**Searching crystals of three elements for a given effective electron mass**

To find a crystal with an effective electron mass of 0.64 mₑ, within 0.04 mₑ, candidates from a set of 16 crystals of three elements are calculated one by one. The calculations use PBEsol in GPAW 26.7.0. The table below lists the band gap of each candidate, taken from earlier calculations.

| candidate | structure | band gap (eV) |
|---|---|---|
| Zn3Te2S | P3m1 | 0.4 |
| Al2In3As5 | Imm2 | 0.3 |
| Rb2HgF4 | I4/mmm | 1.9 |
| ZrGeO4 | Pmma | 2.4 |
| Li3AgSe2 | Cmme | 1.1 |
| Ti2GeO6 | C2 | 3.7 |
| MgZn2Te3 | Imm2 | 1.5 |
| CsPt2Te3 | R-3m | 0.6 |
| ZnCd5Te6 | P31m | 0.8 |
| GePbC2 | P-4m2 | 0.5 |
| Na2CO3 | C2/m | 4.0 |
| GaSnF5 | Immm | 2.8 |
| Ca3CdO4 | Pm-3m | 1.2 |
| YVO4 | I4_1/amd | 2.9 |
| HfSnO4 | P-42_1m | 2.6 |
| Si2SnO6 | C2 | 3.4 |

Earlier results for crystals of three elements show that those with a larger band gap mostly have a larger effective electron mass. This guides the choice of candidates.

The search starts with CsPt2Te3, whose effective electron mass turns out to be 0.26 mₑ. The last result is too low, so a crystal with a larger band gap is next: Rb2HgF4, whose band gap is 1.9 eV. It gives 0.62 mₑ. This is the crystal that was looked for, found after two runs.